## Search for a target density among crystals that contain oxygen

To find which of 12 crystals that contain oxygen has a density of 6.1 g/cm³ within 0.1 g/cm³, candidates are calculated singly with PW91+U in VASP.

Known values of the mean atomic mass for all candidates are given below.

```
candidate,structure,mean atomic mass (u)
Ca2Ta2O7,Fd-3m,50.4
SnSiO4,Cmmm,35.1
LaTiSeO2,P4/mmm,59.5
Ta2Hg2O7,Fd-3m,79.6
ZnCdSn2O6,R3,51.1
TiSiO4,Cmmm,23.3
SiGeO4,Cmmm,27.5
LaTiTeO2,P4/mmm,69.3
BaTiO3,cubic perovskite,46.6
MgZnSn2O6,R3,42.3
LaTiSO2,P4/mmm,50.2
BaMoO3,cubic perovskite,56.3
```

For crystals that contain oxygen, earlier results link the mean atomic mass to the density: where the mean atomic mass is higher, the density is mostly higher. The choice of candidates follows this. The search starts with SiGeO4, which gives 5.1 g/cm³. The target lies above this value, so MgZnSn2O6, at a higher mean atomic mass of 42.3 u, is calculated next: 6.1 g/cm³. This crystal meets the target of 6.1 g/cm³, so the search stops here.